A prescribed minimum direct gap for Zr3HfO8 (P-4m2) and the biaxial strain in the (001) plane required to reach it

The aim is to find the biaxial strain in the (001) plane that brings the minimum direct gap of Zr3HfO8 (P-4m2) to 4.163 eV, within 0.009 eV. This is done by a sequence of calculations with PBE in CP2K 2026.2. The settings open to calculation are restricted to -2.4, -1.6, -0.8 and 0 %.

A first calculation is made at 0 %, giving 4.105 eV. The first run was made at the outermost setting available, and the value it gave lies below the target. Only settings on one side therefore remain, and the next run is made at -0.8 %, which gives 4.164 eV. This value lies within the tolerance of the target, so the search is concluded after two runs.